**Density across crystals that contain iron: looking for a match to the target**

Which of 11 crystals that contain iron has a density of 8.879 g/cm³, within 0.200 g/cm³? The density was calculated with PBEsol in VASP 6.6.1, one candidate at a time. Below are the candidates with their mean atomic mass, a property known in advance.

```json
[
  {"candidate": "MnFeNi5Pt", "structure": "Immm", "mean atomic mass (u)": 74.92},
  {"candidate": "Fe8Co4NiPd3", "structure": "Pmm2", "mean atomic mass (u)": 66.28},
  {"candidate": "FeNi", "structure": "Pmm2", "mean atomic mass (u)": 57.27},
  {"candidate": "LiTlFe2", "structure": "P6_3/mmc", "mean atomic mass (u)": 80.75},
  {"candidate": "Fe2CoNi4Pt", "structure": "Pmmm", "mean atomic mass (u)": 75.06},
  {"candidate": "VAlFe2", "structure": "Heusler", "mean atomic mass (u)": 47.40},
  {"candidate": "Fe2CoAg", "structure": "Pmmm", "mean atomic mass (u)": 69.62},
  {"candidate": "V2FeAu", "structure": "P4/mmm", "mean atomic mass (u)": 88.67},
  {"candidate": "AlFeCo2", "structure": "P4/mmm", "mean atomic mass (u)": 50.17},
  {"candidate": "MnFe2NiB2", "structure": "Cmm2", "mean atomic mass (u)": 41.16},
  {"candidate": "Li2FeCoO4", "structure": "C2/m", "mean atomic mass (u)": 24.08}
]
```

Earlier data on crystals that contain iron point the way here. Those with a higher mean atomic mass mostly show a higher density.

The first candidate is MnFe2NiB2, whose density comes out at 7.957 g/cm³.

The value falls short, which points to a crystal with a higher mean atomic mass. Next is AlFeCo2 (50.17 u), giving 7.498 g/cm³.

Here AlFeCo2 moved the result away from the target, against expectation from the rule of thumb. The mean atomic mass alone does not settle it, and we go on. Since the value is too low, the next candidate should have a higher mean atomic mass. That is Fe8Co4NiPd3, at 66.28 u, and it yields 9.392 g/cm³.

Drawing a straight line through the two most recent results gives a mean atomic mass of roughly 61.92 u. Among those left, FeNi (57.27 u) is nearest, and its result is 8.814 g/cm³.

That matches the target of 8.879 g/cm³, and the search ends with this crystal.